### Screening crystals of three elements by elastic constant C11

The question: which of 10 crystals of three elements has an elastic constant C11 of 351.0 GPa, within 10.0 GPa? The elastic constant C11 is calculated with r2SCAN+rVV10 in the unnamed plane-wave code, one candidate at a time. For each candidate, earlier calculations provide the volume per atom. These values are collected below.

| candidate | volume per atom (Å³) |
|---|---|
| SnPb2I6 (P-3m1) | 41.8 |
| La2Zr2O7 (Fd-3m) | 14.3 |
| GaAlSb2 (P-4m2) | 28.8 |
| InAgSe2 (I-42d) | 27.6 |
| Be3HgO4 (I-42m) | 8.9 |
| Lu2Hf2O7 (Fd-3m) | 12.5 |
| InCuSe2 (I-42d) | 24.2 |
| InBO3 (R-3c) | 10.4 |
| MgSiAs2 (I-42d) | 23.2 |
| WPbSe4 (I4_1/a) | 28.6 |

Earlier results for crystals of three elements show a trend. Those with a larger volume per atom mostly have a lower elastic constant C11. We use this to guide the choice.

We calculate InAgSe2 first. Its elastic constant C11 is 64.8 GPa.

The last result is too low. So the next candidate has a smaller volume per atom: InBO3, at 10.4 Å³. It gives 344.6 GPa.

This crystal is the one sought. The search took two runs.